Which of these 10 crystals that contain nitrogen has a band gap of 1.0 eV, give or take 0.1 eV? One candidate at a time, LDA calculations in FLEUR answer that. Before these runs, all structures were relaxed with r2SCAN. Already known for every crystal is the mean atomic mass, given in the table below.

| candidate | mean atomic mass (u) |
|---|---|
| YScGaN3 (P3m1) | 40.93 |
| MgMoN2 (P6_3/mmc) | 37.07 |
| Hf5P2CN2 (Cm) | 99.44 |
| YScIn2N4 (C2/m) | 52.44 |
| Ta3NbN4 (C2) | 86.47 |
| YSc2GaN4 (Cmmm) | 38.07 |
| Hf5N5O2 (C2/m) | 82.87 |
| TaMoCN (Pmm2) | 75.73 |
| NaNbN2 (R-3m) | 35.98 |
| Ti2NbN3 (I4/mmm) | 38.44 |

The choice is guided by a trend seen in earlier results for crystals that contain nitrogen: a higher mean atomic mass mostly goes with a smaller band gap.

I began with Ti2NbN3 and got a band gap of 0.0 eV. Too low. Moving to a lower mean atomic mass, the next candidate is NaNbN2 at 35.98 u, giving 1.0 eV. NaNbN2 meets the target with 1.0 eV, after two runs.